Which of 10 films with (100) faces that contain oxygen has an electron affinity of 2.2 eV, within 0.1 eV, is determined by calculating the electron affinity of one candidate at a time with PBE in CP2K. Before these calculations, all structures were relaxed with PBEsol. The candidates and their band gap, known from earlier calculations, are as follows.

\begin{tabular}{lrrr}
\hline
candidate & crystal structure & film & band gap (eV) \\
\hline
BaTa2O6(100) & Pbam & 6.1 Å & 2.88 \\
BiVO4(100) & P4/nbm & 11.2 Å & 1.66 \\
ScTaO4(100) & Cmmm & 13.3 Å & 0.94 \\
Zr5Ti5S2O18(100) & – & 10 Å, S at the surface & 2.34 \\
GaPO4(100) & I-4 & 9.9 Å & 3.29 \\
In2O3(100) & Pbcn & 12.0 Å & 1.00 \\
SrHfO3(100) & I4/mcm & 11.4 Å & 3.94 \\
BaSrHf2O6(100) & I-42m & 11.6 Å & 3.75 \\
RbTlO(100) & P4/nmm & 7.6 Å & 0.76 \\
NaGeNO(100) & Pca2\_1 & 14.0 Å & 2.32 \\
\hline
\end{tabular}

For films with (100) faces that contain oxygen, earlier results indicate that the electron affinity is mostly smaller where the band gap is larger. This trend is used to select the next candidate. The first candidate is Zr5Ti5S2O18(100), with a calculated electron affinity of 5.0 eV. This is above the target, so a crystal with a larger band gap is taken next: BaSrHf2O6(100), with a band gap of 3.75 eV. It gives 2.2 eV. With this result the target of 2.2 eV is met within the tolerance, and the search among the crystals ends here.